From 10 crystals that contain selenium, a crystal is to be identified whose density is 6.229 g/cm³, within 0.070 g/cm³. The density is obtained one candidate at a time from MACE-MPA-0+D3(BJ) calculations in MACE 0.3.16. The mean atomic mass is known for every candidate and is given in the following table.

```
candidate,structure,mean atomic mass (u)
Cs2CdSeSO6,R-3m,53.2
Hf3Se2S4,Cm,91.3
SbAsTe2Se,R3m,106.2
Al3GaSe6,R3,62.4
Mn2CuAsSe4,Cm,70.5
Sn4Se3S5,P3m1,72.7
Bi4Se3SCl4,Pm,103.9
Zn4Te3Se,Pm,90.4
NaYSe2,R-3m,67.5
Al4TeSe2S,P3m1,53.2
```

Among crystals that contain selenium, a higher mean atomic mass has in earlier results mostly gone with a higher density, and the search is guided accordingly.

The search begins with SbAsTe2Se. Its density is calculated to be 6.336 g/cm³. The result lies above the target. The next choice is therefore Bi4Se3SCl4, whose mean atomic mass of 103.9 u is lower. Its result is 6.274 g/cm³. This crystal is therefore the one sought, and the search ends.